Finding the biaxial strain in the (001) plane that gives GeO2 (C222_1) the desired volume per atom

This section follows a search for the biaxial strain in the (001) plane that brings the volume per atom of GeO2 (C222_1) to 16.04 Å³, with a tolerance of 0.05 Å³, based on PBEsol runs in VASP 6.6.1. Runs are available at -2, -1, 0, +1 and +2 % and at no other settings, which means the setting in question can only be one of these.

The first run, at 0 %, gives 16.32 Å³. It is known that stretching a crystal usually gives it more volume. With the current value too high, this pointed the search toward -1 %, and the run there gave 16.07 Å³. The result is within the tolerance of the target, which concludes the search.